Runs with PET-OMat-S in UPET are used to find the share of Co replaced by Zn at which the density of HfGaCo (P-62m) equals 11.113 g/cm³ within 0.050 g/cm³. Calculations are available only at the following settings: 0, 33.3, 66.7 and 100 %.

The first run, at 66.7 %, gives 10.364 g/cm³. Since the result is too low and one run cannot tell the direction, a second run follows at 33.3 %. It gives 10.791 g/cm³. Drawing a straight line through the last two results puts the target near 8 %. At the nearest setting, 0 %, the result is 11.144 g/cm³. The run at 0 % gives 11.144 g/cm³, which meets the target. That ends the search after three runs.